At what shear strain between [010] and [001] does the mean nearest-neighbour distance of HfTi3Be4Si4 (P2/m) reach 2.2913 Å, within 0.0007 Å? Calculations with PBEsol in VASP 6.6.1 answer this. Calculations can be done for 0, +1.5, +3 and +4.5 % and for no other setting.

A first calculation at 0 % gives 2.2945 Å. The value from the first run is too high. That run used an extreme setting, so every remaining setting lies on one side. We try +3 % next and get 2.2862 Å. A straight line through the last two runs reaches the target near +1.2 %. The nearest available setting is +1.5 %, which gives 2.2913 Å. This meets the target, 2.2913 Å, within the tolerance. The search took three runs.